# Tuning the maximum atomic spin moment of FeB (Pnma) by strain along [100] under uniaxial stress

To find the strain along [100] under uniaxial stress that gives FeB (Pnma) a maximum atomic spin moment of 1.139 μB (within 0.004 μB), we ran a series of PBEsol calculations in VASP. Only the settings -4.5, -3, -1.5 and 0 % can be used here, so any value in between has to be judged from these runs.

Starting at -3 %, we obtain 1.112 μB. Since the value is too low and one run says nothing about direction, we add a run at -1.5 %, which yields 1.140 μB. This falls inside the tolerance, so no further runs are needed. In total the search took two runs. Exactly 1.139 μB corresponds, by interpolation between the runs, to about -1.55 %.